Among 10 crystals that contain ruthenium, the one with a density of 11.1 g/cm³, within 0.3 g/cm³, is sought. The density is calculated for one candidate at a time with PBE in VASP 6.6.1.

The candidates are listed below together with their mean atomic masses, which are known in advance.

| candidate | structure | mean atomic mass (u) |
|---|---|---|
| LiZn2Ru | Heusler | 59.7 |
| Ta2Ru2CN3 | P3m1 | 77.3 |
| RhRu2 | Immm | 101.7 |
| Pd2Ru2Si3Ge | Pm | 71.5 |
| NiRu4Si10 | I4/m | 49.6 |
| CoNiRuGe6 | P3m1 | 72.7 |
| Ni2RuSi6 | P-3m1 | 43.0 |
| Ta3Nb4Ru7 | P4mm | 115.9 |
| IrRu4 | P-3m1 | 119.3 |
| CoNiPtRu | Pmmm | 103.4 |

In earlier results for crystals that contain ruthenium, the mean atomic mass and the density mostly increase together. This relation, limited to crystals that contain ruthenium, served as a guide in the search. The calculation for CoNiPtRu, chosen as the first candidate, gives 13.2 g/cm³. A crystal with a lower mean atomic mass is required because the result lies above the target. Ta2Ru2CN3, with a mean atomic mass of 77.3 u, is calculated next and gives 11.0 g/cm³. This is within the tolerance of the target, 11.1 g/cm³, and this crystal is therefore identified as the one sought. The search ended after two runs.